This search covers 12 crystals that contain antimony. It looks for a bulk modulus of 37.22 GPa, within 1.00 GPa. Each run is a PBEsol calculation in SIESTA for a single candidate. Input data: the mean nearest-neighbour distance of each candidate, from earlier calculations.

```
candidate     structure  mean nearest-neighbour distance (Å)
AlSb          NiAs type                                 2.86
Li4Zn4Sb3P        P-43m                                 2.58
AlSb        zinc blende                                 2.68
LiCuSb           P6_3mc                                 2.65
RbSb2       cubic Laves                                 3.47
YSb           NiAs type                                 3.10
GaInSb2            P3m1                                 2.71
NaSb2       cubic Laves                                 3.36
NaSbTeSe           P2/m                                 3.00
In2AuSb3          P-3m1                                 2.90
CsRbSb2O6         Fm-3m                                 2.24
In3SbAsP           P3m1                                 2.64
```

Earlier results for crystals that contain antimony show a trend. Those with a larger mean nearest-neighbour distance mostly have a lower bulk modulus. This guides the choice of candidates.

1. The first candidate is AlSb (NiAs type). Its bulk modulus comes out as 65.45 GPa.
2. The last result is too high. A crystal with a larger mean nearest-neighbour distance is next. This is RbSb2, with a mean nearest-neighbour distance of 3.47 Å. It gives 33.91 GPa.
3. The target should lie near a mean nearest-neighbour distance of 3.41 Å, by a straight line through the last two results. NaSb2 has 3.36 Å, the nearest value left. The calculation gives 37.36 GPa.

This is the crystal looked for. The search concludes.